In this exercise, the band gap of 13 crystals of space group R3m is calculated one at a time with HSE03 in the unnamed plane-wave code until one comes within 0.100 eV of 3.243 eV. The crystal structures were relaxed beforehand with PBE, a different method from the one used for these values.

The following table gives the mean atomic mass, which is known in advance for all candidates:

```
candidate,mean atomic mass (u)
Ga2SbAs,84.0
Al2In3As5,77.3
ZnAlInO4,38.7
InB3Sb4,79.3
ZnCdO2,52.4
BaTiO3,46.6
Al2In3P5,55.3
ZnBe3Se3S,45.2
Al2In3N5,46.8
AlGa2In2Sb5,100.5
NaLiMgMn3O8,24.8
Al4GaP5,33.3
In4P3N,70.8
```

For crystals of space group R3m, the mean atomic mass and the band gap mostly move in opposite directions in earlier results, with a higher mean atomic mass going with a smaller band gap. The choice below follows this.

The first candidate is Al2In3As5, with a band gap of 0.740 eV. With the value below the target, ZnAlInO4 is chosen for its lower mean atomic mass of 38.7 u. It yields 3.217 eV. The search among the candidates therefore ends with this crystal, whose result lies within the tolerance.